The question is which of 10 crystals that contain chlorine has an elastic constant C33 of 70.93 GPa, within 1.00 GPa. The elastic constant C33 is calculated with MACE-MPA-0 in MACE, one candidate at a time.

The following table gives the mean nearest-neighbour distance of the candidates. These values come from earlier calculations.

| candidate | structure | mean nearest-neighbour distance (Å) |
|---|---|---|
| Sc2PCl3 | P4/mmm | 2.567 |
| Li3Ag2BrCl4 | R3m | 2.475 |
| ZnGeCl6 | R-3 | 2.368 |
| CsLuBr2Cl2 | R3m | 2.870 |
| ZnSiCl6 | R-3 | 2.284 |
| ZnSnCl6 | R-3 | 2.491 |
| Cs2SnPbCl6 | P4/mmm | 3.067 |
| Cs2Sr2Br3Cl3 | P-4m2 | 3.154 |
| ZnPbCl6 | R-3 | 2.517 |
| CsSrI2Cl | P4/mmm | 3.302 |

Earlier results for crystals that contain chlorine show a trend. Those with a larger mean nearest-neighbour distance mostly have a lower elastic constant C33. This guides the choice of candidates. The first candidate is ZnGeCl6. Its elastic constant C33 comes out as 59.86 GPa. Too low. The next pick is ZnSiCl6, whose mean nearest-neighbour distance is smaller, at 2.284 Å. It gives 71.37 GPa. Its value meets the target of 70.93 GPa within the tolerance. The search stops with this crystal.